The question is which biaxial strain in the (100) plane brings the strain normal to the plane of SiGeSn (Imm2) to -1.06 % within 0.10 %. I calculate this with PBEsol in GPAW. My calculations cover -1.6, -0.8, +0.8 and +1.6 % and nothing else.

My first run is at -0.8 % and yields 0.52 %.

The value so far is too high. Since a crystal that is stretched in a plane usually gets thinner across it, I moved to +1.6 %, which gave -1.12 %.

It meets the target of -1.06 % within the tolerance, so I made no further runs.